Calculations with PET-MAD-S 1.6 in UPET were run for BaGe2 (I4_1/amd) to find the share of Ge replaced by Si giving a mean nearest-neighbour distance of 2.73 Å, within 0.01 Å. Calculations were possible only at 0, 25, 50, 75 and 100 %, so the search was restricted to these settings.

The search began with a run at 50 % and a result of 2.71 Å. Because the value was too low and one run could not tell the direction, the next run was placed at 25 %. It gave 2.74 Å.

This met the requirement, and no further runs were made. An interpolation between the runs gave about 33.3 % as the setting for exactly 2.73 Å.